This report tracks a search: we vary the pressure for Li2TaNbO6 (R3) until its density reaches 6.33 g/cm³ within 0.02 g/cm³, calculating with PBEsol in the unnamed code. We restrict the search to 0, 2, 4, 6 and 8 GPa, since the setup allows runs at these settings only.

We start at 0 GPa and get 6.06 g/cm³. The result so far is too low. Since pressure raises the density, the search moves to 2 GPa, which gives 6.16 g/cm³. The last two runs define a straight line that meets the target at roughly 5.4 GPa. We take 6 GPa, the nearest available setting, and obtain 6.34 g/cm³. That meets the tolerance, and the search for 6.33 g/cm³ ends here.